From 11 crystals that contain titanium, find one with a mean nearest-neighbour distance of 2.3018 Å, to within 0.0200 Å. Candidates are calculated singly with PBE+rVV10L in VASP. The table gives the known mean atomic mass of the candidates:

```
candidate,mean atomic mass (u)
TiSn2S6 (P-3m1),53
TiCu4S4 (I-42m),48
TiNbC2 (P4/mmm),41
Sr2HfTiO6 (P4mm),50
TiAg (P4/nmm),78
TiSi (Pnma),38
Li2TiCu2S4 (Cm),35
TiWTe2Se2 (P3m1),107
TiO2 (fluorite),27
Ti2AlPt (P3m1),79
TiCoNiRu (F-43m),67
```

To choose the next candidate, use the trend seen earlier for crystals that contain titanium: those with a higher mean atomic mass mostly have a larger mean nearest-neighbour distance. The search begins with TiSn2S6, which gives 2.5372 Å. That is too high, so a crystal with a lower mean atomic mass comes next: Li2TiCu2S4, with a mean atomic mass of 35 u. It gives 2.3154 Å. This is the crystal that was looked for, so the search ends here.